We search 9 crystals that contain chromium for a shear modulus of 172.5 GPa within 5.0 GPa, computing one candidate at a time with MACE-MPA-0 in MACE.

Earlier calculations give the volume per atom for every candidate. We collect these values in the following table.

| candidate | structure | volume per atom (Å³) |
|---|---|---|
| Hf3CrC2N2 | P4mm | 11.5 |
| Cr4AlAuS8 | F-43m | 18.5 |
| ScCrO3 | R32 | 11.1 |
| ZrCrAgS4 | Imma | 20.8 |
| Cr2WMoN4 | P3m1 | 9.3 |
| TaCrMo2N4 | P-6m2 | 9.9 |
| Ta5Cr5N12 | P321 | 10.1 |
| CrMoN2 | Pmm2 | 9.1 |
| Cr2FeSe2S2 | C2/m | 17.8 |

Past results for crystals that contain chromium guide the search. In these crystals a larger volume per atom mostly means a lower shear modulus.

1. The first candidate is Ta5Cr5N12, and its shear modulus comes out as 67.1 GPa.
2. The result lies below the target. You move to a smaller volume per atom and pick Cr2WMoN4 (9.3 Å³), which yields 172.4 GPa.

The value is close enough to 172.5 GPa, so this crystal is the answer.